For WTe2 (single layer), the share of Te replaced by Se is sought at which the in-plane Young's modulus equals 113.0 N/m to within 2.0 N/m. The runs were made in the unnamed plane-wave code with PBEsol. For this question, results can be obtained at 0, 16.7, 66.7, 83.3 and 100 % only.

A first run was made at 0 %, giving 95.6 N/m.

The first run was made at an end of the available range, and the value obtained was too low. Only settings on one side therefore remain, and 66.7 % is used next. A value of 113.3 N/m is obtained.

As the target is reached within the tolerance, the search is stopped. Two runs were made in all.